Using rev-vdW-DF2 in VASP, I calculated the bulk modulus for one candidate at a time, to find which of 14 crystals with the rock-salt structure reaches 75 GPa within 5 GPa. From earlier calculations, the formation energy of every candidate is already known. The values are as follows.

```json
[
  {"candidate": "InN", "formation energy (eV/atom)": 0.16},
  {"candidate": "CO", "formation energy (eV/atom)": 2.12},
  {"candidate": "PbSe", "formation energy (eV/atom)": -0.57},
  {"candidate": "BN", "formation energy (eV/atom)": 0.37},
  {"candidate": "CdSe", "formation energy (eV/atom)": -0.49},
  {"candidate": "GaTe", "formation energy (eV/atom)": -0.23},
  {"candidate": "CuTe", "formation energy (eV/atom)": 0.01},
  {"candidate": "SnS", "formation energy (eV/atom)": -0.56},
  {"candidate": "SnSe", "formation energy (eV/atom)": -0.48},
  {"candidate": "MgO", "formation energy (eV/atom)": -2.97},
  {"candidate": "PbS", "formation energy (eV/atom)": -0.66},
  {"candidate": "TlI", "formation energy (eV/atom)": -0.86},
  {"candidate": "GeS", "formation energy (eV/atom)": -0.35},
  {"candidate": "GeSe", "formation energy (eV/atom)": -0.25}
]
```

To choose the next candidate, I relied on earlier results for crystals with the rock-salt structure: those with a higher formation energy mostly show a higher bulk modulus.

The search began with InN, which gave 167 GPa. Since this exceeds the target, I turned to a crystal with a lower formation energy, namely TlI (-0.86 eV/atom), and obtained 17 GPa. A straight line through the last two results puts the target at a formation energy of about -0.47 eV/atom. Of the candidates left, SnSe comes nearest, at -0.48 eV/atom, and it gave 52 GPa. From a linear estimate through the last two results, a formation energy of about -0.23 eV/atom would be needed. The nearest candidate left was GaTe, at -0.23 eV/atom, giving 49 GPa. Against the rule of thumb, GaTe took the value away from the target, which shows that the formation energy is not all that counts. The search continued from there. To bring the value up, the next crystal needed a higher formation energy. I took CuTe, with 0.01 eV/atom, and the result was 77 GPa. That result identifies the crystal I was looking for, and no further candidates were examined.